We look for the biaxial strain in the (001) plane that gives GaP (zinc blende) a band gap of 1.283 eV, to within 0.030 eV. Each run is an SCAN calculation in GPAW. Each run must use one of the listed settings. These are 0, +1.2, +2.4 and +3.6 %.

First try: 0 %. This gives 1.887 eV. At the end of the range, the first run gave a value that is too high. That leaves settings on one side only. Next is +2.4 %, which gives 1.469 eV. By a straight line through the last two points, the target lies at about +3.5 %. The run at +3.6 %, the nearest setting, gives 1.272 eV. The result matches 1.283 eV within the tolerance. We stop here.

The next table collects the runs described above. Their order is the order in which they were made.

```
strain (%)  band gap (eV)
0                   1.887
2.4                 1.469
3.6                 1.272
```